The effective electron mass across crystals that contain tellurium: a search for one value

Among 10 crystals that contain tellurium, we look for one with an effective electron mass of 0.61 mₑ, within 0.02 mₑ. We calculate candidates one by one with r2SCAN in GPAW 26.7.0. rev-vdW-DF2 supplies the relaxed structures on which these calculations rest.

We already know the band gap of each candidate from previous calculations. The values are as follows.

```
candidate   structure  band gap (eV)
Ge4TeSe3         P4mm            0.4
Sc2MnGeTe5       P3m1            0.4
WMoTe4          P-6m2            0.8
WMo3Te6S2          Pm            0.8
GeBi4Te7        P-3m1            0.6
MoTeSe             Pm            0.8
Ge8Te2Se5S         Pm            0.6
Y2Ge2Te5        P-3m1            1.0
Pb8Te2Se5S         Pm            0.5
GeSnTeSe       Pmc2_1            0.5
```

For crystals that contain tellurium, earlier results link a larger band gap to a larger effective electron mass in most cases. We let this steer the search.

First we calculate Pb8Te2Se5S, which gives an effective electron mass of 0.22 mₑ.

The value is too low. Next comes WMoTe4, whose band gap of 0.8 eV is larger, and it gives 0.48 mₑ.

We fit a straight line to the last two results and read off a band gap of about 1.0 eV. Next is Y2Ge2Te5, whose band gap of 1.0 eV is closest. It gives 0.61 mₑ.

With this crystal the search is complete after three runs, since it is the one we are looking for.